The density of RbCl (rock salt) is to be brought to 3.09 g/cm³, within 0.01 g/cm³, by adjusting the pressure. Each setting is calculated with SCAN using VASP. Calculations are available only at the following settings: 0, 0.5, 1 and 2 GPa.

The first setting tried is 0 GPa, and the value there is 2.82 g/cm³. Because pressure raises the density, a value that is too low points the search towards 0.5 GPa, where the result is 2.90 g/cm³. Drawing a straight line through the last two results gives about 1.69 GPa for the target. The run is made at 2 GPa, the nearest available setting, and yields 3.09 g/cm³. This is within the tolerance, and the search ends after three runs.